This section records a search for the pressure at which the volume per atom of MgCdTe2 (P3m1) equals 30.4 Å³ to within 0.3 Å³. All runs used SevenNet-l3i5 in SevenNet. I can only run the calculation at the following settings: 0, 2, 4 and 8 GPa.

At 0 GPa, the first run gives 35.5 Å³. So far the value is too high. Since pressure lowers the volume per atom, I moved to 2 GPa, which gives 33.7 Å³. The linear estimate from the last two runs is about 5.7 GPa. I used 4 GPa, the nearest setting available, and it gives 32.3 Å³. Taking the last two runs and joining them by a straight line gives about 6.7 GPa for the target. Running 8 GPa, the closest available, gives 30.3 Å³. With this result the search is finished, after four runs in total.